We want the biaxial strain in the (0001) plane at which SiSn3O8 (R-3) has a volume per atom of 10.18 Å³, give or take 0.02 Å³. The runs below use rigid-ion Morse in LAMMPS. You can't pick an arbitrary value here. Runs are possible only at -1, -0.5, 0, +0.5 and +1 %.

At 0 % the result is 10.28 Å³. At this point the result is too high. The physics helps here: stretching a crystal usually gives it more volume. So −1 % is the sensible next step, and it returns 10.13 Å³. A straight line through the last two runs reaches the target at about −0.67 %. The nearest available setting is −0.5 %, which gives 10.21 Å³. So the search finishes without a setting that works. The target 10.18 Å³ lies between the values for the adjacent settings −1 % and −0.5 %, and neither is within tolerance. −0.5 % is the nearer of the two at 10.21 Å³. Drawing a straight line between them gives an estimate of about −0.69 %.